Calculations with PBE in VASP 6.6.1 are used to find, among 9 crystals of space group I-4, a crystal whose effective electron mass equals 0.438 mₑ to within 0.040 mₑ. Only one candidate is calculated at a time.

For each candidate, the band gap has been obtained in earlier calculations. These values are collected in the table below.

```
candidate   band gap (eV)
BaCaWPbO6           2.706
LiZrHfBiO6          2.256
In2HgSe4            0.623
LuScTa2O8           3.844
InAgMo2O8           0.858
NaAlSi2N4           3.006
LiCdPO4             3.145
ZnAg2SiSe4          0.765
ZnIn2S4             1.566
```

For crystals of space group I-4, a larger band gap has been found in earlier results to go mostly with a larger effective electron mass, and the selection was guided accordingly.

A first calculation is performed for InAgMo2O8 and yields an effective electron mass of 0.979 mₑ. This result is too high, so a crystal with a smaller band gap is taken next: In2HgSe4, with a band gap of 0.623 eV. It gives 0.089 mₑ. A straight line through the last two results places the target at a band gap of about 0.715 eV. Of the remaining candidates, ZnAg2SiSe4 (0.765 eV) comes closest and gives 0.096 mₑ. A band gap between 0.765 eV and 0.858 eV is indicated by the search rule together with the results obtained so far. Since no untried candidate has a band gap within these bounds, no further calculations were carried out. The closest result, 0.096 mₑ, was obtained for ZnAg2SiSe4.